At which biaxial strain in the (001) plane does the volume per atom of HfTiW2O8 (Cmm2) come to 11.498 Å³, within 0.010 Å³? We answer this with PET-OMAD-S calculations in UPET 0.3.1. The available settings are limited to -1.5, -0.75, 0, +0.75 and +1.5 %.

Run 1 at 0 % gives 11.322 Å³.

So far the result is too low, and stretching a crystal usually gives it more volume. The search therefore moves to +1.5 %, giving 11.495 Å³.

This is within tolerance of the target, so the search ends.